# Which of the single layers has the wanted electron affinity

Which of 9 single layers has an electron affinity of 4.9 eV, within 0.1 eV? We calculate the electron affinity for one candidate at a time, using PBEsol in ABINIT. The crystal structures were relaxed with PBE before these calculations.

For each candidate, the band gap is already known from earlier calculations. The table shows these values.

| candidate | band gap (eV) |
|---|---|
| InI | 2.07 |
| GaN | 2.16 |
| VTe2 | 0.20 |
| CuCl | 1.47 |
| InTe | 1.28 |
| CuI | 2.04 |
| CuBr | 1.51 |
| PtTe2 | 0.73 |
| AgPb4ClO4 | 2.87 |

For single layers, earlier results show that the band gap and the electron affinity mostly move in opposite ways. So a larger band gap points to a smaller electron affinity. I chose candidates with this in mind.

We start with CuCl. The result is 4.2 eV. Since the result is too low, we look for a smaller band gap. PtTe2 has 0.73 eV. Its result is 4.1 eV. PtTe2 did not behave as expected. Its result is further from the target. This shows that band gap is not the only factor. We keep searching. Since the result is too low, we look for a smaller band gap. VTe2 has 0.20 eV. Its result is 5.0 eV. The value is close enough to 4.9 eV. This crystal is the answer.